At which share of Te replaced by Se does the transverse speed of sound of CdTe (zinc blende) reach 1.616 km/s, within 0.006 km/s? Calculations with PBE in SIESTA answer this. Calculations can be run at 0, 25, 50, 75 and 100 % and at no other settings.

The first run, at 25 %, gives 1.441 km/s. The result lies below the target, and a single run gives no direction. The run at 75 % gives 1.617 km/s.

With this result inside the tolerance, the search for 1.616 km/s is complete. An exact value of 1.616 km/s would lie at about 74.7 %, by interpolation.